How I picked one of the crystals that contain indium for its effective electron mass

I searched 14 crystals that contain indium for an effective electron mass of 0.29 mₑ, with a tolerance of 0.02 mₑ, calculating one candidate at a time with LDA in SIESTA 5.4.2. For the structures I used PBEsol relaxations done in advance, with a different method from the one used here. From earlier calculations I already had the band gap of each candidate:

| candidate | structure | band gap (eV) |
|---|---|---|
| RbInS2 | I-42d | 1.83 |
| AlIn2N3 | C2/c | 0.91 |
| Al2In2SbAsP2 | Pm | 0.36 |
| ScAl4GaIn2O12 | P1 | 3.05 |
| AlGaIn4N6 | P3m1 | 0.32 |
| Y2AlInN4 | P3m1 | 1.23 |
| In2CdS4 | I-4 | 1.50 |
| Sc3InO6 | R3 | 3.89 |
| AlInC3N6 | R3c | 2.26 |
| ScAl2GaInN5 | Cm | 2.26 |
| GaIn3Cu4O8 | P2/m | 0.42 |
| Al2GaIn2As5 | Cm | 0.55 |
| ScAlInN3 | I4mm | 0.74 |
| Y2ScInN4 | R3m | 0.74 |

Earlier results for crystals that contain indium suggest that the effective electron mass is mostly larger when the band gap is larger. That guided my choice. The first candidate is Al2GaIn2As5, and its effective electron mass comes out as 0.04 mₑ. To bring the value up, RbInS2 is chosen for its larger band gap (1.83 eV). Result: 0.30 mₑ. This crystal is the one I was searching for.